This report tracks a search for the biaxial strain in the (001) plane that brings the volume per atom of Ba3Ge4 (Cmmm) to 31.04 Å³ within 0.02 Å³, using PET-MAD-S 1.6 in UPET. The available settings are limited to -1.5, -1, -0.5 and 0 %.

The first result, at −0.5 %, is 31.18 Å³. So far the result is too high, and stretching a crystal usually gives it more volume. The search therefore moves to −1 %, giving 31.03 Å³. That lies within tolerance of the target of 31.04 Å³. The search ends after two runs.